# Density across crystals of space group Pm-3n

The question is which of 14 crystals of space group Pm-3n has a density of 5.72 g/cm³, within 0.40 g/cm³. I calculated the density for one candidate at a time, with PBE in VASP.

Each candidate's mean atomic mass is already available. I list them below.

| candidate | mean atomic mass (u) |
|---|---|
| GeCl3 | 45 |
| GaAs3 | 74 |
| Ag | 108 |
| RbSi3Ge3 | 55 |
| Ru | 101 |
| TaSi3 | 66 |
| NaCl3 | 32 |
| SnF3 | 44 |
| Hf3H | 134 |
| Ca | 40 |
| Sn3Te | 121 |
| W | 184 |
| BeS3 | 26 |
| I | 127 |

The choice was guided by earlier results for crystals of space group Pm-3n. In those, a higher mean atomic mass mostly came with a higher density.

I started with BeS3, which gives 3.00 g/cm³. That is too low. So the next candidate has a higher mean atomic mass: RbSi3Ge3, at 55 u. It gives 3.78 g/cm³. From the last two runs, a linear estimate gives a mean atomic mass of roughly 127 u. I has 127 u, the nearest of those left. The result is 5.91 g/cm³. So this is the crystal that meets 5.72 g/cm³.